# Crystals of space group F-43m: screening for a given maximum atomic spin moment

Goal: find which of 10 crystals of space group F-43m comes to a maximum atomic spin moment of 0.8 μB, within 0.1 μB. I ran PBE in CP2K, one candidate after another. Before these calculations, the structures had been relaxed with PBEsol.

The density of states near the Fermi level of each candidate is already known from earlier calculations, and I list it in the table below.

| candidate | DOS within 0.2 eV of the Fermi level (states/eV per atom) |
|---|---|
| MnGaAgPt | 0.43 |
| YNbFe4 | 0.71 |
| YZrFe4 | 0.62 |
| MnAlAgPt | 0.43 |
| TiPt4Mo | 0.92 |
| MnFeAgGe | 0.47 |
| YScFe4 | 0.86 |
| KLiMoCl6 | 0.50 |
| TiNi4Mo | 1.30 |
| Co4WMo | 1.51 |

Among crystals of space group F-43m, a higher density of states near the Fermi level has mostly gone with a smaller maximum atomic spin moment in earlier results, so I let that guide which candidate to try.

1. I started with YScFe4, which gives 1.8 μB.
2. Since the result is above the target, I picked TiNi4Mo, with a higher density of states near the Fermi level of 1.30 states/eV per atom. Its result is 0.9 μB.

This crystal is the match, and the search is finished after two runs.